Tuning the Fermi velocity of Ti2AlGa (P4/mmm) by strain along [110] under uniaxial stress

Aim: find the strain along [110] under uniaxial stress at which Ti2AlGa (P4/mmm) has a Fermi velocity of 3.911 ×10⁵ m/s (tolerance 0.020 ×10⁵ m/s). Method: r2SCAN, run in GPAW. All crystal structures had first been relaxed with PBE. Calculations are limited to the settings 0, +1.5, +3 and +4.5 %.

First run at 0 %: 4.020 ×10⁵ m/s. An end setting was used first and its value is too high. Only one side is left to search, and +1.5 % comes next, with 4.000 ×10⁵ m/s. The change was in the right direction but too small. Continued to +3 %, which gives 3.945 ×10⁵ m/s. From a linear estimate the target lies at about +3.9 %. The run at +4.5 %, as near as is available, gives 3.864 ×10⁵ m/s. The target of 3.911 ×10⁵ m/s lies between the results of the neighbouring settings +3 % and +4.5 %. Both fall outside tolerance, so the search stops here. +3 % is the nearer, at 3.945 ×10⁵ m/s. A straight line between them meets the target at roughly +3.6 %.

For reference, the full list of runs, in the sequence they were done:

| strain (%) | mean Fermi velocity (×10⁵ m/s) |
|---|---|
| 0 | 4.020 |
| 1.5 | 4.000 |
| 3 | 3.945 |
| 4.5 | 3.864 |